At what biaxial strain in the (0001) plane does the volume per atom of CuS (P6_3mc) come to 16.60 Å³, to within 0.03 Å³? I looked for it with PBEsol, run in VASP. At the moment the only settings I can compute are -2.4, -1.2, 0, +1.2 and +2.4 %.

I started at 0 %. That gives 16.87 Å³. The current value is too high. The relevant fact here is that stretching a crystal usually gives it more volume. Following it, the next setting is -2.4 %. That run gives 16.53 Å³. Since the target falls between -2.4 % and 0 %, I tried -1.2 %. That gives 16.69 Å³. I ran out of settings to try. The target of 16.60 Å³ is bracketed by -2.4 % and -1.2 %, which sit next to each other. Neither result is close enough. The best available is -2.4 %, at 16.53 Å³. Drawing a straight line between the two results, the target would fall at about -1.9 %.